# A search of films with (11-20) faces that contain oxygen for a specified electron affinity

We screen 16 films with (11-20) faces that contain oxygen for an electron affinity of 3.5 eV, allowing 0.1 eV, with sequential PBEsol calculations in SIESTA. Before computing these values, we optimize the structures with PBE. We list the band gap of all candidates, taken from earlier calculations, in the table below.

| candidate | crystal structure | film | band gap (eV) |
|---|---|---|---|
| MgTiO3(11-20) | R-3 | 5.1 Å | 3.1 |
| BaMnO3(11-20) | P6_3/mmc | 5.8 Å | 0.3 |
| KSbO3(11-20) | R-3 | 8.2 Å | 2.1 |
| YAlO3(11-20) | R-3c | 8.0 Å | 3.9 |
| RbLuSO(11-20) | R3m | 3.7 Å | 3.0 |
| ScAlO3(11-20) | R3c | 7.7 Å | 3.6 |
| MgSiO3(11-20) | R3c | 9.8 Å | 3.3 |
| AlGaO3(11-20) | R-3 | 4.9 Å | 1.9 |
| ZnAlInO4(11-20) | R3m | 8.2 Å | 1.6 |
| Li2TaNbO6(11-20) | R-3 | 7.8 Å | 2.6 |
| ScZnInO4(11-20) | R3m | 6.9 Å | 1.8 |
| MgScGaO4(11-20) | R3m | 5.0 Å | 3.0 |
| WO3(11-20) | P6/mmm | 8.7 Å | 0.5 |
| MgZrO3(11-20) | R3c | 5.3 Å | 4.3 |
| MgZnO2(11-20) | P3m1 | 6.6 Å | 2.2 |
| HgAs2O6(11-20) | P-31m | 9.9 Å | 1.8 |

The choice of candidates follows a trend seen in earlier results for films with (11-20) faces that contain oxygen. In these, a larger band gap usually comes with a smaller electron affinity.

For KSbO3(11-20), the first candidate, the calculation gives 3.9 eV. The result lies above the target, which points to Li2TaNbO6(11-20) with its larger band gap of 2.6 eV. It yields 4.2 eV. The result for Li2TaNbO6(11-20) moves away from the target, against the rule of thumb, so the band gap is not all that counts. We continue the search. A larger band gap should lower the result, so we calculate MgTiO3(11-20), with 3.1 eV, and find 3.5 eV. The crystal thus meets the target of 3.5 eV, and no further candidate is needed.